Using r2SCAN+D3(BJ) in VASP 6.6.1, I searched for the strain along [010] under uniaxial stress that gives ZrSe3 (P2_1/m) a band gap of 0.75 eV, within 0.01 eV. My calculations cover -1, 0, +1 and +2 % and nothing else.

I start at 0 %, which gives 0.61 eV. As the value is too low and one run leaves the direction open, my second run is at +1 %, with 0.69 eV.

A linear estimate gives about +1.8 %. The nearest setting to that is +2 %, where the result is 0.75 eV. With this, the search is done. The result is within the tolerance, and it took three runs.

The table below lists all runs described above, in the order I made them.

<table>
<tr><th>strain (%)</th><th>band gap (eV)</th></tr>
<tr><td>0</td><td>0.61</td></tr>
<tr><td>1</td><td>0.69</td></tr>
<tr><td>2</td><td>0.75</td></tr>
</table>